The question is at which strain along [001] under uniaxial stress the band gap of SiGe2SnO8 (Immm) reaches 1.82 eV, within 0.01 eV. We answer it with PBEsol calculations in VASP 6.6.1. Only the settings 0, +1.5, +3 and +4.5 % can be used here, so any value in between has to be judged from these runs.

At 0 %, the result is 1.93 eV.

Starting from an extreme setting, the first result was too high. Settings on that side are exhausted by definition, so we move inward to +1.5 %. The result there is 1.89 eV.

The last two runs suggest, by a straight line, a setting of about +4.1 %. At +4.5 %, the closest available, the result is 1.82 eV.

That meets the target within the tolerance, which ends the search after three runs.

The following table gives each run in turn, in the same order as they were made.

| strain (%) | band gap (eV) |
|---|---|
| 0 | 1.93 |
| 1.5 | 1.89 |
| 4.5 | 1.82 |